We search 9 crystals of space group I4/mmm for a density of 5.6 g/cm³, within 0.2 g/cm³, using PBE calculations in CP2K 2026.2, one candidate after another.

The following table gives the mean atomic mass, which is known in advance for all candidates:

```
candidate  mean atomic mass (u)
Al4Pt                        61
VSi2                         36
YSc2GaN4                     38
LaIr2Si2                    116
SrNi2As2                     71
LuNi2B2C                     54
Ge                           73
Pd                          106
YRh2Ge2                      88
```

In earlier results for crystals of space group I4/mmm, crystals with a higher mean atomic mass mostly show a higher density. That is the rule used here to select candidates.

As a first candidate, VSi2 gives 4.6 g/cm³.

The result is too low, so the search moves to a higher mean atomic mass. For LuNi2B2C, with 54 u, the value is 8.5 g/cm³.

Taking a straight line through the last two points, the target falls at a mean atomic mass of about 41 u. Nearest among the rest is YSc2GaN4 at 38 u, giving 5.2 g/cm³.

Here the search comes to an end without finding a suitable crystal. Based on the results and on the rule used to choose candidates, a mean atomic mass between 38 u and 54 u would be needed, but none of the untried candidates has one. For reference, the closest result was for YSc2GaN4, at 5.2 g/cm³.